G0W0@PBE calculations in ABINIT are run one candidate at a time to find which of 15 crystals that contain sulfur has a band gap of 4.104 eV, within 0.100 eV. All calculations start from structures relaxed with r2SCAN. Below, the known mean atomic mass is given for each candidate.

| candidate | mean atomic mass (u) |
|---|---|
| Rb2S (antifluorite) | 67.7 |
| Mg2SeS (P-4m2) | 39.9 |
| MgS (rock salt) | 28.2 |
| MgCdSeS (Pmm2) | 61.9 |
| Au2S (Pn-3m) | 142.0 |
| Rb2Li2SeS (P4mm) | 49.3 |
| InAgS2 (P-4m2) | 71.7 |
| BeS (zinc blende) | 20.5 |
| BeCdSeS (Pmm2) | 58.1 |
| ZrS2 (P4_2/nmc) | 51.8 |
| RbAuH2S2 (Pm) | 58.1 |
| PtS (P4_2/mmc) | 113.6 |
| Sn2TeS3 (C2) | 76.9 |
| CaS (rock salt) | 36.1 |
| CdS (zinc blende) | 72.2 |

Among crystals that contain sulfur, a higher mean atomic mass has mostly gone with a smaller band gap in earlier results. The search uses this as a guide. The first candidate is PtS, with a band gap of 1.102 eV. Too low. Next comes CaS, whose mean atomic mass is lower at 36.1 u, and it gives 4.202 eV. The search is complete, since this crystal's result is within the tolerance.